### Matching a wanted effective electron mass within a set of crystals of two elements

Which of 15 crystals of two elements has an effective electron mass of 0.084 mₑ, within 0.020 mₑ? The effective electron mass is calculated for one candidate at a time with PBEsol in the unnamed plane-wave code.

Values of the band gap, known from earlier calculations, are listed for all candidates below.

| candidate | band gap (eV) |
|---|---|
| GeC7 (P-43m) | 2.294 |
| Si13Ge (R3) | 0.457 |
| Na3Sb (P6_3/mmc) | 0.427 |
| PbF2 (Pnma) | 4.219 |
| BN (wurtzite) | 4.964 |
| GeO2 (P6_222) | 3.189 |
| Si13Sn (R3) | 0.474 |
| TiO2 (fluorite) | 1.094 |
| TlI (rock salt) | 1.771 |
| Ge3C5 (P-43m) | 1.200 |
| SnC (P3m1) | 0.848 |
| AlAs (zinc blende) | 1.344 |
| Y2Se3 (Immm) | 1.122 |
| Al2O3 (Pna2_1) | 4.946 |
| Ga2O3 (C2/m) | 2.218 |

Among crystals of two elements, a larger band gap has in earlier results mostly gone together with a larger effective electron mass. The search makes use of this tendency.

The first result, for Ga2O3, is 0.231 mₑ. Being too high, the last result points to a smaller band gap. TiO2, with 1.094 eV, is calculated next and gives 0.672 mₑ. Against expectation, TiO2 gives a value further from the target. Band gap evidently does not decide the outcome alone, and the search proceeds. Since the value exceeds the target, the next candidate has a smaller band gap. This is Na3Sb (0.427 eV), which yields 0.065 mₑ. This crystal therefore meets the requirement, and the search concludes after three runs.